# Searching over biaxial strain in the (0001) plane for a target mean nearest-neighbour distance in GaIn3As4 (R3m)

At which biaxial strain in the (0001) plane does the mean nearest-neighbour distance of GaIn3As4 (R3m) come to 2.552 Å, within 0.001 Å? I answered this with LDA calculations in VASP. Runs can be done at -0.8, 0, +0.8 and +1.6 % and at no other setting.

The first run, at +1.6 %, gave 2.560 Å. The current value is too high. Stretching a crystal usually moves its atoms apart, so I chose +0.8 % as the next setting. It gave 2.552 Å. Since this lies within the tolerance, no further runs were needed. The search took two runs in total.